Which of 8 crystals of space group P2/m that contain sulfur has a minimum direct gap of 1.6 eV, within 0.1 eV? The minimum direct gap is calculated for one candidate at a time with r2SCAN+rVV10 in VASP.

Earlier calculations provide the formation energy for every candidate, as shown below.

| candidate | formation energy (eV/atom) |
|---|---|
| TiPtS4 | -0.97 |
| PtSnS4 | -0.56 |
| HfPtS4 | -1.11 |
| ZrSnS4 | -1.16 |
| HfSnS4 | -1.17 |
| HfPdS4 | -1.03 |
| PtSnSe2S2 | -0.53 |
| HfPt2SnS8 | -0.83 |

Candidates are selected according to a trend among crystals of space group P2/m that contain sulfur: earlier results show that a higher formation energy mostly goes with a larger minimum direct gap.

Starting with HfPtS4, the result is 1.2 eV. Too low, so the search turns to a higher formation energy, choosing HfPt2SnS8 (-0.83 eV/atom), which gives 1.4 eV. A straight line through the last two results puts the target at a formation energy of about -0.55 eV/atom. Of those left, PtSnS4 comes nearest (-0.56 eV/atom) and gives 1.6 eV. It is thus the crystal sought, found after three runs.